We look among 13 crystals that contain titanium for one whose Debye temperature is 901.91 K, to within 20.00 K. Each candidate is calculated separately with PBE in GPAW 26.7.0. Known beforehand, the mean atomic mass of the candidates:

| candidate | structure | mean atomic mass (u) |
|---|---|---|
| Zr3TiNi4Sn4 | P-43m | 85.93 |
| TiN | rock salt | 30.94 |
| TiTaC2 | P4/mmm | 63.21 |
| TiNbC2 | P4/mmm | 41.20 |
| TiWSi2 | P-6m2 | 71.97 |
| TiP | rock salt | 39.42 |
| Ba2TiSnO6 | Fm-3m | 53.72 |
| TiC | rock salt | 29.94 |
| Ti2AlGa | Pmmm | 48.11 |
| TiPbSO2 | P4/mmm | 63.83 |
| TiFeP | half-Heusler | 44.90 |
| TiAlRu2 | Heusler | 69.25 |
| TiSnO4 | Cmmm | 38.43 |

Among crystals that contain titanium, a higher mean atomic mass has mostly gone with a lower Debye temperature in earlier results, so the search uses that.

TiFeP first. Its Debye temperature is 493.94 K. Since that is too low, we pick a crystal with a lower mean atomic mass, namely TiC at 29.94 u. It gives 925.44 K. A linear estimate puts the required mean atomic mass at about 30.76 u. Among the remaining crystals TiN, at 30.94 u, is nearest. Its result is 915.65 K. That matches the target of 901.91 K, so this crystal is the one, found after three runs.